We look for a crystal among 14 crystals of space group R3 whose band gap is 1.023 eV, to within 0.200 eV. Each candidate is calculated in turn with PBE, using Quantum ESPRESSO. These calculations start from structures that had previously been relaxed with PBEsol. For all candidates, the mean atomic mass is known in advance. The values are as follows.

\begin{tabular}{lr}
\hline
candidate & mean atomic mass (u) \\
\hline
LaAl2Ga5O12 & 37 \\
AlFeBi2O6 & 60 \\
AlGaIn2Se6 & 80 \\
ZrHf3Zn4O12 & 54 \\
Li4Ta3NbO12 & 43 \\
Ta3MoSe6 & 111 \\
LaY3O6 & 50 \\
MgZn5O6 & 37 \\
KLiNb2O6 & 33 \\
Li2Nb2Te3O3 & 63 \\
Na4IBr3O12 & 33 \\
HfZn2SiO6 & 43 \\
MgZnSn2O6 & 42 \\
LaYSc2O6 & 41 \\
\hline
\end{tabular}

Since earlier results for crystals of space group R3 show that a higher mean atomic mass mostly goes with a smaller band gap, the mean atomic mass serves as a guide in this search.

1. A first calculation, for LaY3O6, yields 4.312 eV.
2. The result lies above the target. We therefore move to a higher mean atomic mass and calculate Ta3MoSe6 (111 u), which yields 0.000 eV.
3. This is too low, so a crystal with a lower mean atomic mass is next: AlGaIn2Se6, whose mean atomic mass is 80 u. It gives 0.000 eV.
4. To bring the value up, we go to a lower mean atomic mass. The candidate AlFeBi2O6, at 60 u, gives 0.919 eV.

This is the crystal that was looked for, so the search ends here.